The volume per atom at which Ta (diamond) reaches a target pressure

The task: find the volume per atom at which Ta (diamond) has a pressure of -0.3 GPa, to within 0.6 GPa. We compute with RPBE in VASP 6.6.1. Runs are possible at 25.736, 26.906, 28.075, 29.245 and 30.415 Å³, and at no other setting.

At 30.415 Å³, the first calculation yields -2.4 GPa. The current result is too low. We use the fact that a smaller volume means a higher pressure and choose 29.245 Å³ as the next setting. This run gives 0.0 GPa. That is close enough to the target -0.3 GPa, and the search ends. It takes two runs in total. An interpolation between the runs gives about 29.39 Å³ for exactly -0.3 GPa.